Which uniaxial strain along z brings the pressure of CuAu (P4/mmm) to 3.9 GPa? We accept results within 0.4 GPa. Each run is done with the unnamed plane-wave code at the PBEsol level. The list of possible settings is fixed: -3, -2.5, -2, -1.5, -1, -0.5, +0.5, +1, +1.5, +2, +2.5 and +3 %. Runs at other settings are not possible.

The search begins at −1.5 %, with a result of 2.6 GPa. The last result is too low. The relevant physics is that stretching a crystal lowers the pressure in it. −2.5 % lies on the side this suggests. Its result is 4.6 GPa.

From a linear estimate, the target lies at about −2.15 %. We pick −2 %, the nearest available setting, and get 3.6 GPa. This value is close enough to the target of 3.9 GPa. The search took three runs.